**Adjusting the biaxial strain in the (100) plane to give CaMgHN (I4_1md) a chosen strain normal to the plane**

The aim is a strain normal to the plane of -0.412 % for CaMgHN (I4_1md), within 0.060 %, by changing the biaxial strain in the (100) plane. Each setting was calculated with LDA, using CP2K. Keep in mind that we can only run the calculations at -1.5, -0.75, +0.75 and +1.5 %, so the answer has to be one of those settings.

I started at +1.5 %, which gives -0.604 %. The current result is too low, and a crystal that is stretched in a plane usually gets thinner across it. Putting those two together, the next setting to try was -0.75 %. It gave 0.309 %. The last two points, joined by a straight line, hit the target at about +1.03 %. The nearest setting to that is +0.75 %, which comes out at -0.307 %. Neither +0.75 % nor +1.5 % gives a value within the tolerance, although the target of -0.412 % lies between their results and they are adjacent settings. The closest is +0.75 %, with -0.307 %. A linear estimate places the target at about +1.02 %.